Among 11 films with (11-20) faces that contain tellurium, the target is an electron affinity of 3.3 eV to within 0.1 eV. Calculations use PBE in GPAW 26.7.0 and treat one candidate at a time. Values of band gap from earlier calculations are available for all candidates and are shown in the following table.

| candidate | crystal structure | film | band gap (eV) |
|---|---|---|---|
| LiInTe2(11-20) | P3m1 | 4.6 Å | 2.06 |
| CdPbTeS(11-20) | R3m | 8.5 Å | 1.79 |
| SnPbTeSe(11-20) | R3m | 8.9 Å | 0.82 |
| CdTe(11-20) | wurtzite | 11.6 Å | 1.40 |
| MgZnTe2(11-20) | P3m1 | 6.7 Å | 2.34 |
| CdSnTe2(11-20) | R-3m | 4.4 Å | 0.84 |
| Be2Cd2TeS3(11-20) | P3m1 | 9.8 Å | 1.39 |
| Pb3TeSeS(11-20) | P3m1 | 8.9 Å | 1.19 |
| MgCd2Te3(11-20) | P3m1 | 4.7 Å | 2.20 |
| GeTe(11-20) | R3m | 4.2 Å | 0.53 |
| HgCdTe2(11-20) | R3m | 7.1 Å | 1.04 |

The search draws on a trend seen earlier for films with (11-20) faces that contain tellurium: a larger band gap mostly comes with a smaller electron affinity. Candidate 1, CdSnTe2(11-20), yields 4.1 eV. Too high. Next is MgZnTe2(11-20), whose band gap is larger at 2.34 eV. Result: 3.3 eV. This crystal fits the requirement within the tolerance, which completes the search after two runs.